# Search over biaxial strain in the (0001) plane for a chosen elastic constant C33 in CaCN2 (R-3m)

The elastic constant C33 of CaCN2 (R-3m) is to be brought to 204.0 GPa (tolerance 1.0 GPa) by varying the biaxial strain in the (0001) plane. Each run uses PBEsol in Quantum ESPRESSO 7.5. Runs can be set up at -0.75, 0, +0.75 and +1.5 %. Intermediate settings are not possible.

First run at 0 %: 212.6 GPa. Too high. One run does not show which way to go, so a second run at -0.75 %: 221.9 GPa.

A straight line through the last two runs reaches the target at about +0.69 %. Nearest available setting +0.75 %: 203.8 GPa. That meets the target 204.0 GPa within tolerance. Search stopped after three runs.